For Li5NCl2 (R-3m), the question is at which pressure the maximum zone-centre phonon frequency without LO shift reaches 696.0 cm⁻¹, within 7.0 cm⁻¹. Calculations with PBEsol in VASP answer it one run at a time. It helps to keep in mind that the calculations cover just 0, 3, 6 and 12 GPa, and nothing beyond these settings.

The first run, at 0 GPa, gives 657.6 cm⁻¹.

The first run already used a setting at one end of the available range, and its result came out too low. That leaves only settings on one side to try, so the next run uses 6 GPa. It gives 730.5 cm⁻¹.

Following a straight line through the latest two runs leads to roughly 3.2 GPa. At 3 GPa, the closest setting, the value is 696.6 cm⁻¹.

That result lies within the tolerance, and the search ends here, after three runs.